Finding the biaxial strain in the (110) plane that gives Ba2ZrTiO6 (P4/mmm) a target mean nearest-neighbour distance

The goal is a mean nearest-neighbour distance of 2.160 Å, within 0.002 Å, for Ba2ZrTiO6 (P4/mmm), and the setting we vary is the biaxial strain in the (110) plane. All runs use rigid-ion Morse in LAMMPS. Runs are only possible at the following settings: -2, -1, 0, +1 and +2 %.

Starting from 0 %, the result is 2.181 Å. Our current value is too high. Physics points the way here: stretching a crystal usually moves its atoms apart. Following that, we moved to -2 % and obtained 2.159 Å. That does it: -2 % gives 2.159 Å, within the tolerance of the target, after two runs altogether. If we interpolate between the runs, the value would be exactly 2.160 Å at roughly -1.91 %.